The task is to determine at which biaxial strain in the (0001) plane the minimum direct gap of WMoSe4 (P-6m2) comes to 1.40 eV within 0.04 eV. Each run is a GLLB-SC calculation in GPAW. The crystal structures used here had been relaxed beforehand with another method, PBE+D3(BJ). Only the settings -1.2, 0, +1.2 and +2.4 % are open to calculation, so the search proceeds over this list alone.

The first run, at 0 %, gives 1.65 eV.

The value is above the target. Since one run alone does not show the direction, we try +2.4 % next and obtain 1.33 eV.

The results at 0 % and +2.4 % bracket the target, so we choose +1.2 % between them. This gives 1.51 eV.

The target of 1.40 eV falls between the results for +1.2 % and +2.4 %, two neighbouring settings, and neither of these results lies within the tolerance. The nearer is +2.4 %, at 1.33 eV. If the result changed linearly between the two settings, the target would be reached at about +1.9 %.